The search covers 11 films with (100) faces. The goal is a net spin moment per atom of 1.5 μB, within 0.1 μB. One by one, candidates get a PBE calculation in VASP 6.6.1.

Earlier calculations give the density of states near the Fermi level of each candidate. The table lists them.

<table>
<tr><th>candidate</th><th>crystal structure</th><th>film</th><th>DOS within 0.2 eV of the Fermi level (states/eV per atom)</th></tr>
<tr><td>Fe3C(100)</td><td>Pnma</td><td>12.5 Å</td><td>0.839</td></tr>
<tr><td>MnGaGe(100)</td><td>P4/nmm</td><td>9.9 Å</td><td>0.474</td></tr>
<tr><td>TaMnSi4(100)</td><td>C2/m</td><td>3.9 Å</td><td>0.749</td></tr>
<tr><td>GaCoAgO3(100)</td><td>Pmn2_1</td><td>8.0 Å</td><td>0.321</td></tr>
<tr><td>ZrCoH3(100)</td><td>Cmcm</td><td>5.3 Å</td><td>0.445</td></tr>
<tr><td>MnCoAs2(100)</td><td>Pmn2_1</td><td>6.9 Å</td><td>0.613</td></tr>
<tr><td>Mn2AlB2(100)</td><td>Cmmm</td><td>5.8 Å</td><td>0.635</td></tr>
<tr><td>MnCrB8(100)</td><td>C2/m</td><td>5.4 Å</td><td>0.458</td></tr>
<tr><td>MnP(100)</td><td>Pnma</td><td>10.4 Å</td><td>0.650</td></tr>
<tr><td>NaMnP(100)</td><td>P4/nmm</td><td>7.5 Å</td><td>0.648</td></tr>
<tr><td>FeNiB2(100)</td><td>I-4m2</td><td>7.4 Å</td><td>0.575</td></tr>
</table>

Earlier results give a useful hint, at least for films with (100) faces. The densities of states near the Fermi level and net spin moments per atom mostly move together. So a candidate with a higher density of states near the Fermi level likely has a larger net spin moment per atom. We start with MnCoAs2(100). The result is 0.7 μB. That falls short. Next is Fe3C(100), whose density of states near the Fermi level is higher at 0.839 states/eV per atom. The calculation yields 1.5 μB. This crystal is the one that was sought, and the search stops.